The target is a density of 10.856 g/cm³, within 0.300 g/cm³. There are 12 crystals that contain nitrogen to choose from. Each is calculated in turn with PET-OMat-S in UPET 0.3.1.

The mean atomic mass is known for all candidates. It is listed below.

| candidate | mean atomic mass (u) |
|---|---|
| WMo3N4 (P-3m1) | 66.0 |
| KLiSnN2 (P-4m2) | 38.6 |
| Zr4HfN5 (I4/mmm) | 61.3 |
| Zr3ZnN (Cmcm) | 70.6 |
| Y3Sc4AlN8 (Pmmm) | 36.6 |
| ZrHf2WN4 (P2/m) | 86.0 |
| Zr2Hf2CN3 (R-3m) | 74.2 |
| Hf3Ti2WN6 (Pm) | 74.9 |
| HfTiVN3 (Imm2) | 53.2 |
| TiWN2 (R-3m) | 64.9 |
| HfNb3N4 (C2/m) | 64.2 |
| Ta3N5 (Cmcm) | 76.6 |

For crystals that contain nitrogen, earlier results link the mean atomic mass and the density. A higher mean atomic mass mostly means a higher density. The choice of candidates follows this rule.

1. The first candidate is HfTiVN3. Its density comes out at 8.659 g/cm³.
2. The value falls short of the target. TiWN2, whose mean atomic mass is higher at 64.9 u, is calculated next. It gives 10.836 g/cm³.

The value fits the target within the tolerance. The search ends after two runs.